At which biaxial strain in the (010) plane does the in-plane stress of HfTiSi2Ge2 (F222) come to -1.9 GPa, within 0.2 GPa? We answer this with calculations using CHGNet 0.3.0 in the chgnet package. Calculations were possible only at -1.6, -0.8, +0.8 and +1.6 %.

Our first run is at +1.6 %, and it comes out at 2.1 GPa. The value so far is too high. Since more stretching needs more tensile stress, the next setting should lie on the side that corrects this, so we try +0.8 %, which gives 0.9 GPa.

Going by a straight line through the last two runs, the target lies at about -1.07 %. So the next run is at -0.8 %, the nearest possible setting, which gives -1.4 GPa. We are closer, but not there yet, so we continue in the same direction to -1.6 %, which gives -2.5 GPa. Neither -1.6 % nor -0.8 % brings the result within the tolerance, although the target of -1.9 GPa lies between the two, and no setting sits between them. The best we can do is -0.8 %, which gives -1.4 GPa. Drawing a straight line between the two results, the target would be reached at about -1.16 %.